Objective: the pressure at which CoCuAg (Imm2) has a mean nearest-neighbour distance of 2.5457 Å, to within 0.0010 Å. Method: PBEsol as implemented in VASP 6.6.1. Calculations are available only at the following settings: 0, 1.5, 3 and 6 GPa.

The first run, at 0 GPa, gives 2.5567 Å. It is known that pressure usually brings the atoms closer together. As the value so far is too high, the search moves to 3 GPa, which gives 2.5457 Å. This lies within the tolerance, and the search ends.